At which strain along [100] under uniaxial stress does the uniaxial stress of TiNbN2 (P4/mmm) come to 2.4 GPa, within 0.6 GPa? This is determined below with PBE in the unnamed plane-wave code. The settings considered here are restricted to -2, -1, +1 and +2 %.

Starting at -1 %, the calculation gives -2.9 GPa. It is known that more stretching needs more tensile stress. With the current value too low, the calculation was therefore repeated at +2 %, which yielded 5.9 GPa. A linear estimate from the last two runs places the target near +0.8 %. The closest setting available is +1 %, and it yields 2.7 GPa. This lies within the tolerance, and the search was concluded after three runs.